We want to find the biaxial strain in the (010) plane at which NiPdGe2 (Pmn2_1) has a density of 8.50 g/cm³, within 0.01 g/cm³. The runs are done with PBE, using VASP 6.6.1. We should keep in mind that runs can only be made at the following settings: -2.4, -1.6, -0.8 and 0 %.

A first run at 0 % yields 8.45 g/cm³.

The value so far is too low. Since stretching a crystal usually lowers its density, the next setting should lie on the side this indicates, and so we take -1.6 %, which gives 8.54 g/cm³.

The straight line through the two most recent results crosses the target close to -0.89 %. So we run at -0.8 %, the nearest setting, and get 8.50 g/cm³.

This result is within the tolerance, so the search is finished.

In order of execution, the runs discussed so far are summarised below.

| strain (%) | density (g/cm³) |
|---|---|
| 0 | 8.45 |
| -1.6 | 8.54 |
| -0.8 | 8.50 |